MACE-MPA-0 calculations in MACE locate the biaxial strain in the (001) plane that gives SrZr2PbO6 (I-42m) a mean nearest-neighbour distance of 2.2038 Å, within 0.0020 Å. We can run calculations only at -3, -1.5, 0, +1.5 and +3 %.

Starting at 0 %, the result is 2.2266 Å. The current result is too high, and stretching a crystal usually moves its atoms apart. The search therefore tries -1.5 % next and obtains 2.2148 Å.

The linear estimate from the last two runs puts the target near -2.9 %. We run the closest setting, -3 %, and get 2.2027 Å. That result meets the tolerance, and the search ends after three runs.